The task is to locate the biaxial strain in the (0001) plane for which the minimum direct gap of SnC (P6_3mc) equals 0.86 eV, with a tolerance of 0.04 eV. All runs use GLLB-SC in GPAW. Structural relaxation preceded the calculations and was carried out with r2SCAN. Calculations are available only at 0, +1, +2 and +3 %, so the question can be answered only for these settings.

At 0 %, the initial calculation yields 1.24 eV. Because the opening run at the extreme end of the range already produced a value above the target, the search could move in one direction only. At +1 % the result was 1.12 eV. According to a linear estimate from the last two runs, the target lies at about +3.2 %. A run at the nearest available setting, +3 %, gives 0.73 eV. The last two runs, joined by a straight line, point to roughly +2.3 %. Since +2 % is the nearest setting available, it is calculated next and gives 0.93 eV. The target 0.86 eV falls between the results for +2 % and +3 %, which are adjacent settings. Both miss the tolerance. Closest: +2 %, at 0.93 eV. A straight line between the two results crosses the target near +2.4 %.

Listed in the table that follows are all of the runs discussed above, from first to last.

| strain (%) | minimum direct gap (eV) |
|---|---|
| 0 | 1.24 |
| 1 | 1.12 |
| 3 | 0.73 |
| 2 | 0.93 |